### Searching crystals that contain zinc for a target minimum direct gap

The aim is to find, among 12 crystals that contain zinc, one with a minimum direct gap of 4.099 eV, to within 0.060 eV. Candidates are calculated one after another with PBE, using VASP 6.6.1. The volume per atom of each candidate is known from earlier calculations:

| candidate | volume per atom (Å³) |
|---|---|
| Zn2HgSe2S (Imm2) | 24.625 |
| MgZn2WO6 (I4/m) | 11.258 |
| ZnSn2S3 (P3m1) | 29.933 |
| ZnCd2SeS2 (Imm2) | 25.183 |
| Zn2P2O7 (C2/m) | 11.219 |
| Zn6HgTe7 (R3m) | 30.500 |
| ZnHg2S3 (C2) | 25.322 |
| ZnAl2Se4 (spinel) | 21.842 |
| Zn5HgSe3S3 (P3m1) | 22.952 |
| ZnAg2SiSe4 (I-4) | 24.876 |
| ZnBe3TeSe2S (Cm) | 19.385 |
| Zn3Cd4Te7 (Imm2) | 33.241 |

The choice is guided by a trend seen earlier for crystals that contain zinc. Those with a larger volume per atom mostly show a smaller minimum direct gap.

For Zn6HgTe7, the first candidate, the result is 0.362 eV. That is below the target, so the next candidate has a smaller volume per atom: Zn2P2O7, at 11.219 Å³. It gives 4.112 eV. This crystal is the one that was looked for, so the search stops here.